The task is to find the strain along [001] under uniaxial stress at which the volume per atom of TiPtIr2Si4 (Pm) reaches 14.89 Å³, within 0.01 Å³. Each run is a PET-MAD-S 1.6 calculation in UPET 0.3.1. Calculations can be performed at -3, -1.5, 0, +1.5 and +3 % only.

A first calculation at 0 % gives 14.97 Å³. The result is too high, and because stretching a crystal usually gives it more volume, the search moves to -1.5 %. This run gives 14.93 Å³. From the last two runs, a linear estimate places the target at about -3.0 %. At -3 %, the nearest setting available, the result is 14.89 Å³. The result matches the target 14.89 Å³ within the tolerance, so no further runs are needed.